Using VASP with LDA, 15 crystals that contain tin are screened one at a time for a minimum direct gap of 3.167 eV, within 0.100 eV. Prior to the calculations, each structure was relaxed with PBEsol. Already available for all candidates is the mean atomic mass, shown below.

| candidate | mean atomic mass (u) |
|---|---|
| Cd2GeSnO6 (R3) | 51 |
| ZnSi2SnO7 (C2) | 32 |
| Ge2SnSe3 (Cm) | 83 |
| CdSnO3 (R-3) | 56 |
| Cu2WSnO6 (R-3) | 53 |
| Ge2SnTe2Se (P3m1) | 100 |
| GeSnTeS (R3m) | 88 |
| Li2CdSnS4 (Pmn2_1) | 47 |
| BaSnS3 (P6_3/mmc) | 70 |
| SrSnO3 (P4/mbm) | 51 |
| Cd2SnO4 (Pbam) | 58 |
| Sn3N4 (P31c) | 59 |
| SnC2O6 (C2) | 27 |
| Si4SnC5 (R3m) | 29 |
| Zr2HfSnO8 (Amm2) | 51 |

Earlier results for crystals that contain tin show that those with a higher mean atomic mass mostly have a smaller minimum direct gap. This guides the choice of candidates.

Run 1: Sn3N4, with 0.320 eV. Next, SnC2O6, picked for its lower mean atomic mass of 27 u because the last value was too low. It returns 3.209 eV. The crystal meets the requirement, so no further candidates are checked. Total: two runs.